The electronic permittivity of PbTiO3 (P4mm) was to be brought to 6.920, within 0.040, by choice of the biaxial strain in the (001) plane. The runs used PBEsol in VASP 6.6.1. Only the settings -2, -1, 0, +1 and +2 % were available for the runs.

At 0 %, the first run gave 7.190. The value was too high. With only one run, the direction was unknown, so a second run followed at +2 %, giving 7.523. From the last two runs, a linear estimate pointed to about -1.6 %. At -2 %, the nearest setting available, the result was 6.713. The last two runs, joined by a straight line, met the target near -1.0 %. The next run used -1 %, as near as was available, and gave 6.924. With 6.924 at -1 %, the target was reached. In all, four runs were made.